The question: at which share of Si replaced by Ge does the bulk modulus of Si (I4/mmm) reach 81 GPa, within 1 GPa? We answer it with Tersoff calculations in LAMMPS 22 Jul 2025. Runs are possible only at 0, 37.5, 62.5, 87.5 and 100 %.

Starting at 87.5 % gives 71 GPa. That is below the target. A single run cannot tell the direction, so we also try 100 %. It gives 68 GPa.

A straight line through the last two runs reaches the target at about 46 %. The nearest available setting is 37.5 %. It gives 81 GPa. That is close enough to 81 GPa. We stop here.